This section describes a search among 10 crystals that contain aluminium for a band gap of 3.28 eV, within a tolerance of 0.10 eV. Each candidate was calculated in turn with PBEsol as implemented in CP2K. All structures were taken from an earlier relaxation with PBE.

We list below the mean atomic mass of all candidates, which is known beforehand.

| candidate | mean atomic mass (u) |
|---|---|
| ScAlIn2N4 (P-42m) | 44.70 |
| ScAlN2 (C2/m) | 24.99 |
| AlW3C2 (P6_3/mmc) | 100.42 |
| Ba2TaAlO6 (P4/mmm) | 57.86 |
| LaSc2AlO6 (R32) | 35.18 |
| SrZrAl2O6 (R32) | 32.88 |
| HfTaAlC (P-3m1) | 99.61 |
| Al2CdS4 (I-4) | 42.09 |
| Al7Cu (R-3m) | 31.55 |
| LuYAl2O6 (P4/mmm) | 41.38 |

The choice is guided by earlier results for crystals that contain aluminium: those with a higher mean atomic mass mostly have a smaller band gap.

Starting with AlW3C2, we obtain a band gap of 0.00 eV.

This is below the target, so we turned to LaSc2AlO6, whose mean atomic mass of 35.18 u is lower. Its result is 3.40 eV.

From the last two results, a straight line suggests a mean atomic mass of about 37.48 u. The nearest candidate still available is LuYAl2O6, with 41.38 u, and its result is 2.84 eV.

After three runs, the search was stopped without a match. Read together with the selection rule, the computed values point to a mean atomic mass between 35.18 u and 41.38 u, but none of the remaining candidates lies in that range. Of all results, that of LaSc2AlO6 came closest, at 3.40 eV.